Searching sheets that contain niobium for a wanted work function

The target was a work function of 5.01 eV, within 0.04 eV. The candidates were 12 sheets that contain niobium. I calculated one at a time, with PBEsol in Quantum ESPRESSO. Earlier calculations give the mean nearest-neighbour distance for each candidate:

| candidate | mean nearest-neighbour distance (Å) |
|---|---|
| HfNbS4 | 2.48 |
| Nb2CO2 | 2.10 |
| TiNbMoS6 | 2.40 |
| NbWSe2S2 | 2.45 |
| TaNbTe4 | 2.78 |
| Nb2GeO2 | 2.06 |
| NbMoSe4 | 2.54 |
| TaNbSn4Se12 | 2.63 |
| NbRuTe4 | 2.68 |
| Nb2MoS6 | 2.43 |
| NbSO | 2.21 |
| NbSn2Se6 | 2.63 |

Earlier results help here. For sheets that contain niobium, those with a larger mean nearest-neighbour distance mostly show a smaller work function. So the mean nearest-neighbour distance guides the search.

NbWSe2S2 came first, with a result of 5.66 eV.

That is too high, so I picked a crystal with a larger mean nearest-neighbour distance: TaNbTe4, at 2.78 Å. It gave 5.03 eV.

That matches 5.01 eV within the tolerance. This is the one. It took two runs.